We want the mean nearest-neighbour distance of CdS (wurtzite) to be 2.5031 Å, give or take 0.0020 Å. The setting we change is the pressure. Each run is a PET-MAD-S 1.6 calculation in UPET 0.3.1. Pick from 0, 1, 2, 3 and 4 GPa. Those are the only settings we can run.

Our first setting is 0 GPa. It gives 2.5410 Å. With the value too high, we look to what we know: pressure usually brings the atoms closer together. This points to 2 GPa, which gives 2.5152 Å. A straight line through the last two runs reaches the target at about 2.9 GPa. The nearest available setting is 3 GPa. It gives 2.5033 Å. That is within the tolerance, so the search stops here.

Below is a list of every run just described, kept in the order they were carried out.

```
pressure (GPa)	mean nearest-neighbour distance (Å)
0	2.5410
2	2.5152
3	2.5033
```